The question was which share of C replaced by B brings the lattice parameter a of TiNbC2 (R-3m) to 3.1471 Å, give or take 0.0020 Å. I answered it with SevenNet-0 runs in SevenNet. We can only run it at 0, 7.14, 12.5 and 25 %.

At 25 %, the result was 3.1693 Å.

The value from the first run was too high, and that run already used an extreme setting. So the search can only go one way. 12.5 % comes next and gives 3.1475 Å.

This lies within the tolerance of the target. The search took two runs.